We search 9 crystals of space group P-4m2 for an effective hole mass of 0.558 mₑ within 0.020 mₑ, running PBE+D3(BJ) in GPAW on one candidate after another. Earlier calculations supply the minimum direct gap for every candidate. The table collects these values.

```
candidate    minimum direct gap (eV)
Zn2SeS                         1.646
ZnHgI4                         1.585
CdHgI4                         1.506
Al3InSb2As2                    0.926
Al3InAs2P2                     1.304
MgHgI4                         1.805
Al2AsP                         1.440
MgHgBr4                        2.059
CdHgBr4                        1.760
```

For crystals of space group P-4m2, earlier results link a larger minimum direct gap to a larger effective hole mass in most cases, and the search follows this trend.

The search begins with MgHgBr4. Its effective hole mass comes out at 1.127 mₑ. Above target. Next comes CdHgI4, with a smaller minimum direct gap (1.506 eV), and the result is 0.565 mₑ. This crystal fits the target of 0.558 mₑ, and the search stops here.